A target band gap among crystals of space group Fm-3m

Target: a band gap of 2.1 eV, give or take 0.2 eV. Candidates: 11 crystals of space group Fm-3m. Method: r2SCAN+D3(BJ) in the unnamed plane-wave code, one crystal per run.

Here is the formation energy of each candidate, known from earlier calculations:

\begin{tabular}{lr}
\hline
candidate & formation energy (eV/atom) \\
\hline
Na6CdBr8 & -1.823 \\
K2MgZnF6 & -3.236 \\
Ba2YSbO6 & -3.017 \\
Sr2ZrPdO6 & -2.667 \\
Sr2SiGeO6 & -2.797 \\
Ba2AlRuO6 & -2.579 \\
SrMgTi2O6 & -3.138 \\
Ca2TiSiO6 & -3.346 \\
KLiTa2O6 & -2.873 \\
Ba2TaAlO6 & -3.352 \\
Sc6In2O & -1.079 \\
\hline
\end{tabular}

For crystals of space group Fm-3m, earlier results point one way: a higher formation energy mostly comes with a smaller band gap. The choice of candidate follows this.

The first run, for Ba2TaAlO6, gives 4.2 eV. The result is above the target, so we move to a higher formation energy. Ba2AlRuO6 has −2.579 eV/atom and gives 0.6 eV. A linear estimate puts the required formation energy at about −2.901 eV/atom. Among the remaining crystals KLiTa2O6, at −2.873 eV/atom, is nearest. Its result is 2.8 eV. Linear estimate from the last two results: a formation energy of about −2.779 eV/atom. The closest remaining candidate is Sr2SiGeO6 (−2.797 eV/atom). Result: 2.2 eV. That matches the target of 2.1 eV, so this crystal is the one, found after four runs.